This search looks for the strain along [111] under uniaxial stress at which the volume per atom of LuBi (rock salt) comes to 27.64 Å³, to within 0.01 Å³. PBEsol+D3(BJ) calculations, run in GPAW. Only -0.8, 0, +0.8 and +1.6 % are open for calculation.

The first calculation, at 0 %, returns 27.57 Å³. As stretching a crystal usually gives it more volume, a value that is too low calls for a step toward +1.6 %. That run gives 27.71 Å³. A straight line through the last two runs reaches the target near +0.80 %. Nearest available setting +0.8 % gives 27.64 Å³. This is within tolerance of the target, so the search ends.